Adjustment of biaxial strain in the (0001) plane to reach a chosen mean nearest-neighbour distance for Al3In3As5P (P3m1)

For Al3In3As5P (P3m1), the biaxial strain in the (0001) plane is sought at which the mean nearest-neighbour distance comes to 2.4628 Å, with a tolerance of 0.0020 Å. Each run uses LDA as implemented in VASP. The available runs are restricted to the settings -3, -1.5, 0, +1.5 and +3 %.

The first run, at +3 %, gives 2.4953 Å.

The last value was too high. Because stretching a crystal usually moves its atoms apart, the search continued at +1.5 %, where the value is 2.4835 Å.

A linear estimate from the last two runs places the target near -1.1 %. The closest setting available, -1.5 %, yields 2.4615 Å.

This meets the target within the tolerance, and the search is concluded.